## Searching crystals of space group C2 for a given density

Which of these 11 crystals of space group C2 has a density of 4.23 g/cm³, within 0.10 g/cm³? The density is calculated with PET-MAD-S 1.6+D3(BJ) in UPET 0.3.1, one candidate at a time. To guide the choice, the mean atomic mass is known for all candidates:

| candidate | mean atomic mass (u) |
|---|---|
| CdCuAgGeTe4 | 108.36 |
| AlB5Sb3N3 | 40.69 |
| Ti3Br5ClF6 | 46.17 |
| HfSi2Ge3N8 | 40.33 |
| LaScSi2O7 | 32.00 |
| In2Cu2SeS3 | 66.49 |
| InB5Sb3N3 | 48.01 |
| NaLi3H8N4 | 6.74 |
| V2AuSbO7 | 48.42 |
| W2MoSiGe5 | 94.98 |
| GaB5Sb3N3 | 44.26 |

As a guide, earlier results show that crystals of space group C2 with a higher mean atomic mass mostly have a higher density. Starting with GaB5Sb3N3, the calculation gives 4.05 g/cm³. To bring the value up, a crystal with a higher mean atomic mass is needed. Ti3Br5ClF6, with a mean atomic mass of 46.17 u, gives 3.18 g/cm³. This does not follow the rule of thumb: Ti3Br5ClF6 moves away from the target. Other factors besides the mean atomic mass play a part, so more candidates are tried. To bring the value up, a crystal with a higher mean atomic mass is needed. In2Cu2SeS3, with a mean atomic mass of 66.49 u, gives 5.11 g/cm³. A linear estimate from the last two results points to a mean atomic mass of about 57.22 u. V2AuSbO7, at 48.42 u, is the nearest of those left, and its result is 5.63 g/cm³. The result for V2AuSbO7 moved away from the target, against the rule of thumb, so the mean atomic mass is not all that counts. The search goes on. To bring the value down, a crystal with a lower mean atomic mass is needed. InB5Sb3N3, with a mean atomic mass of 48.01 u, gives 4.31 g/cm³. So this is the crystal in question, and the search stops after five runs.